## NbSbO4 (Cmmm): choosing the pressure to reach a target lattice parameter b

The question here is at which pressure the lattice parameter b of NbSbO4 (Cmmm) reaches 6.983 Å, within 0.010 Å. We answer it with LDA calculations in the unnamed plane-wave code. Keep in mind that calculations can be run only at 0, 4, 8 and 12 GPa, so the answer has to be one of these settings.

Our starting point is 0 GPa, which gives 7.067 Å.

The result so far is too high, and pressure usually shortens the lattice parameters. On that basis the search continues with 4 GPa, which returns 6.987 Å. That is close enough to the target of 6.983 Å, and the search stops after two runs.